Adjusting the biaxial strain in the (001) plane to reach a set minimum direct gap in Zn4HgTeSe4 (Imm2)

At which biaxial strain in the (001) plane does the minimum direct gap of Zn4HgTeSe4 (Imm2) come to 0.390 eV, within 0.002 eV? This was determined from PBE calculations performed in VASP. Runs are available at -2.4, -1.2, 0, +1.2 and +2.4 % and at no other settings.

At +1.2 %, the initial run gave a value of 0.383 eV.

The value is too low, and one point alone does not indicate the direction of the trend. A second run at 0 % gave 0.366 eV.

The value departed further from the target, so the search was reversed and a calculation at +2.4 % gave 0.394 eV.

Although the target of 0.390 eV is bracketed by the results for +1.2 % and +2.4 %, two neighbouring settings, neither lies within the tolerance, so the search stops without a match. The closest result is 0.394 eV, obtained with +2.4 %. Interpolating linearly, the target would be reached at roughly +2.0 %.